This search goes through 8 crystals of two elements looking for a longitudinal speed of sound of 5.4 km/s (tolerance 0.1 km/s). Each candidate is calculated on its own, using MACE-MPA-0 in MACE.

Here is the mean atomic mass for every candidate, known before the search:

| candidate | structure | mean atomic mass (u) |
|---|---|---|
| Ni5Cu | Cm | 59.5 |
| LiBr | rock salt | 43.4 |
| Nb2Se5 | Pbam | 83.0 |
| Si3Sn | P3m1 | 50.7 |
| NiW3 | Cu3Au type | 152.6 |
| GeO2 | rutile | 34.9 |
| CuIr2 | I4/mmm | 149.3 |
| ZrC | zinc blende | 51.6 |

In earlier results for crystals of two elements, those with a higher mean atomic mass mostly showed a lower longitudinal speed of sound. So we lean on the mean atomic mass when choosing. The first run is GeO2, giving 8.0 km/s. Since the value exceeds the target, the next candidate is Ni5Cu, whose mean atomic mass is higher at 59.5 u. Its result is 5.6 km/s. The last result is above the target, so the search moves to a higher mean atomic mass. Nb2Se5, with 83.0 u, gives 1.9 km/s. Stopping the search for now, with the target of 5.4 km/s not reached. Based on the rule behind the search and the results in hand, the crystal would need a mean atomic mass in the range 59.5 u to 83.0 u, and none of the remaining candidates is in that range. The closest value came from Ni5Cu: 5.6 km/s.